Using r2SCAN+rVV10 in VASP 6.6.1, we calculate the minimum direct gap of 13 crystals that contain phosphorus one at a time until one lies within 0.060 eV of 1.492 eV. The crystal structures were relaxed with r2SCAN before these calculations. For guidance we use the mean atomic mass, which is known for all candidates:

```
candidate    structure  mean atomic mass (u)
AlGa3P3N          Pmm2                  42.9
Al2Ga2SbP3        Amm2                  51.0
ZnSiAsP     I2_12_12_1                  49.8
Ag3PS4          Pmn2_1                  60.4
AlGaIn2P4           Cm                  56.3
Al5GaAs3P3        P3m1                  43.5
Al2AsP            P3m1                  40.0
Al2In6AsP7        P3m1                  64.7
Mg3Zn3P4         P-43m                  39.3
Ga7As6P            R3m                  69.2
AlGa2AsP2         Imm2                  50.5
In2AsP              Pm                  83.9
In5As3P2          Imm2                  86.1
```

Earlier results for crystals that contain phosphorus show that those with a higher mean atomic mass mostly have a smaller minimum direct gap. This guides the choice of the next candidate.

First we calculate In5As3P2: the minimum direct gap is 0.369 eV.

We need a higher value and therefore a lower mean atomic mass. The next candidate, Ag3PS4 (60.4 u), yields 1.551 eV.

The search ends with this crystal, which meets the target after two runs.